For BN (zinc blende), the aim is an in-plane stress of 8.0 GPa within 0.9 GPa, reached by varying the biaxial strain in the (111) plane. The runs use SevenNet-0 in SevenNet 0.13.0. Calculations are available only at the settings -1, -0.5, +0.5 and +1 %.

The first run, at +0.5 %, gives 4.4 GPa. The value obtained so far is too low. Since more stretching needs more tensile stress, the next run uses +1 %, which gives 8.6 GPa.

This is within the tolerance, and the search ends after two runs. The runs, interpolated, indicate that 8.0 GPa is met exactly at about +0.929 %.